To find the strain along [110] under uniaxial stress at which InP (zinc blende) has a volume per atom of 25.190 Å³ within 0.009 Å³, runs at several settings are calculated with r2SCAN+D3(BJ) in GPAW 26.7.0. Calculations are available only at -1.5, -1, -0.5 and 0 %.

At 0 %, the first calculation gives 25.363 Å³.

The value found up to this point is too high. Stretching a crystal usually gives it more volume, so the search moves to −0.5 %, where the result is 25.307 Å³.

A straight line through the last two runs reaches the target at about −1.54 %. The nearest available setting is −1.5 %, which gives 25.191 Å³.

The result is within the tolerance, and with that the search is complete after three runs.